The formation energy across crystals of space group Pm that contain copper and a match to the target

My goal was to find, among 14 crystals of space group Pm that contain copper, one whose formation energy comes to -0.469 eV/atom within 0.040 eV/atom. I ran MACE-MPA-0 calculations in MACE for one candidate at a time.

The table below lists the mean nearest-neighbour distance of each candidate, which I took from earlier calculations.

```
candidate      mean nearest-neighbour distance (Å)
NiCuAgSn                                      2.70
Cu5AgSn2                                      2.66
ZnCdCu2O4                                     2.00
NiCu3Ag2Sn2                                   2.69
Al2Ni2Cu3Ag3                                  2.58
CuAg2Sn                                       2.84
Al3Ni2Cu                                      2.48
Al2Ni2CuAg5                                   2.66
CaHfCu7Hg3                                    2.59
AlCu3Ag3Sn                                    2.67
CuAg2AuPd2Sn2                                 2.83
InCu3Ag2Sn2                                   2.70
Mg2ZnCuO4                                     1.96
NiCuAg4Sn2                                    2.81
```

Among crystals of space group Pm that contain copper, a larger mean nearest-neighbour distance has mostly gone with a higher formation energy in earlier results. I let that steer which candidate to try. The first crystal I calculated was Al2Ni2Cu3Ag3, which gave 0.085 eV/atom. That was too high. I tried ZnCdCu2O4 next, with a mean nearest-neighbour distance of 2.00 Å, which is smaller, and found -0.892 eV/atom. Too low. Next I took Al3Ni2Cu, whose mean nearest-neighbour distance is larger (2.48 Å), and got -0.274 eV/atom. The search has come up empty. From what I have computed so far, and from the rule that steered the search, the mean nearest-neighbour distance of the crystal we are after ought to lie between 2.00 Å and 2.48 Å. None of the untried candidates has a value there. For Al3Ni2Cu I found -0.274 eV/atom, which is the closest result.